Which of the 9 crystals of space group Pmm2 has a longitudinal speed of sound of 4.061 km/s, give or take 0.060 km/s? I checked one candidate at a time with PBEsol calculations in SIESTA 5.4.2.

Here is the mean nearest-neighbour distance for each candidate, taken from earlier calculations:

| candidate | mean nearest-neighbour distance (Å) |
|---|---|
| NiAg5Sn2 | 2.811 |
| AlGaSbP | 2.476 |
| GaInSbP | 2.536 |
| Zn2Cd2GeSnO8 | 2.000 |
| Al4As3P | 2.426 |
| InCuSeS | 2.375 |
| LaCoSeO2 | 2.083 |
| GaInSbAs | 2.599 |
| AlGa2InSb4 | 2.689 |

For crystals of space group Pmm2, previous results suggest that the mean nearest-neighbour distance and the longitudinal speed of sound mostly move in opposite directions. Candidates with a larger mean nearest-neighbour distance should therefore have a lower longitudinal speed of sound, and I chose on that basis. The first candidate was NiAg5Sn2, and its longitudinal speed of sound came out as 3.950 km/s. Since the result was too low, I moved to a crystal with a smaller mean nearest-neighbour distance, AlGa2InSb4 (2.689 Å), and got 4.037 km/s. Since this is within the tolerance, this crystal is the answer, found after two runs.